# The transverse speed of sound of crystals that contain carbon and the search for a specified value

The question addressed is which of 11 crystals that contain carbon reaches a transverse speed of sound of 2.84 km/s, within 0.10 km/s. The transverse speed of sound is obtained candidate by candidate from PBEsol calculations in VASP 6.6.1.

Known values of the mean atomic mass are listed for each candidate in the table below.

| candidate | mean atomic mass (u) |
|---|---|
| MgCo3C (Pm-3m) | 42.6 |
| Sc6In2CN (Fm-3m) | 52.5 |
| TaNbC2 (P-4m2) | 74.5 |
| Ti2CN (P4/mmm) | 30.4 |
| TaWC (P3m1) | 125.6 |
| Si4SnC5 (R3m) | 29.1 |
| TiMoC2 (P4/mmm) | 42.0 |
| ZrTiC2 (P4/mmm) | 40.8 |
| HfCrC2 (P4/mmm) | 63.6 |
| Si2GeC3 (P6_3mc) | 27.5 |
| BaMgC2O6 (R-3m) | 28.2 |

Since earlier results for crystals that contain carbon show a lower transverse speed of sound mostly where the mean atomic mass is higher, the candidates are chosen with this in view.

The first calculation, for ZrTiC2, gives 5.41 km/s. The value is above the target. A higher mean atomic mass is therefore sought, and TaNbC2 (74.5 u) is calculated next, giving 2.89 km/s. This crystal therefore meets the target of 2.84 km/s, and the search concludes after two runs.